Calculations with PBEsol in VASP are carried out at several settings of biaxial strain in the (001) plane in order to determine where the mean nearest-neighbour distance of BaSr3Si4N8 (Cm) reaches 1.959 Å, within 0.001 Å. Runs can be carried out at -1.5, 0, +1.5 and +3 % only.

The first run, at 0 %, gives 1.953 Å.

At this stage the result is too low. It is known that stretching a crystal usually moves its atoms apart. The search therefore moves to +3 %, where the calculated value is 1.959 Å. This is sufficiently close to 1.959 Å, and the search concludes at this point.